The task is to find the pressure at which the lattice parameter c of Sr2ZrTiO6 (P4/mmm) reaches 4.0711 Å, to within 0.0020 Å. Calculations with PBE in VASP are used to answer it. Calculations can only be run at the following settings: 0, 1.5, 3 and 6 GPa.

A first calculation at 0 GPa yields 4.0850 Å.

Because pressure usually shortens the lattice parameters, a value that is too high points towards 3 GPa. That setting is run next and yields 4.0599 Å.

Drawing a straight line through the two most recent results puts the target near 1.7 GPa. At 1.5 GPa, the closest available setting, the result is 4.0722 Å.

The result is within tolerance of the target of 4.0711 Å, and the search closes here.